## Finding a given maximum zone-centre phonon frequency without LO shift among crystals of three elements

Candidates: 9 crystals of three elements. Target maximum zone-centre phonon frequency without LO shift 847.21 cm⁻¹ ± 20.00 cm⁻¹. One calculation per candidate, SevenNet-0, SevenNet. Mean atomic mass of each candidate, already known:

```
candidate  structure  mean atomic mass (u)
Si6GeC7          R3m                 23.23
Ge4Te3Se       Pm-3m                 94.04
Zn3Hg2Se5       Imm2                 99.22
HfZnO3           R-3                 58.37
Ca4HfO6         R-3c                 39.53
ScInO3          P2/m                 41.55
ZrHf3N4         Cmmm                 85.34
NiRuSn8        I-4c2                110.94
Hf4NbC5         R-3m                 86.69
```

Earlier results for crystals of three elements show that a higher mean atomic mass mostly goes with a lower maximum zone-centre phonon frequency without LO shift. This guides the choice of candidates here.

Began with NiRuSn8, which gives 158.39 cm⁻¹.

Below target, so lower mean atomic mass next: Si6GeC7, mean atomic mass 23.23 u, gives 833.21 cm⁻¹.

This crystal fits. No further candidates checked.